# Finding the biaxial strain in the (010) plane at which Zr2TiNbSi2C2 (Pmm2) reaches a target density

The question addressed here is which biaxial strain in the (010) plane brings the density of Zr2TiNbSi2C2 (Pmm2) to 5.587 g/cm³, to within 0.010 g/cm³, and it is answered by a series of PBEsol calculations with VASP 6.6.1. Runs are available at -0.8, 0, +0.8 and +1.6 % and at no other setting.

At −0.8 %, the starting point of the search, the result is 5.658 g/cm³. As the current result is too high and stretching a crystal usually lowers its density, the search continues on the side this indicates, with +0.8 %. That run gives 5.517 g/cm³. A linear estimate based on the two latest runs puts the target near +0.01 %. Running at 0 %, the nearest available setting, we obtain 5.587 g/cm³. The result therefore agrees with the target of 5.587 g/cm³ within the tolerance, and no further runs are needed.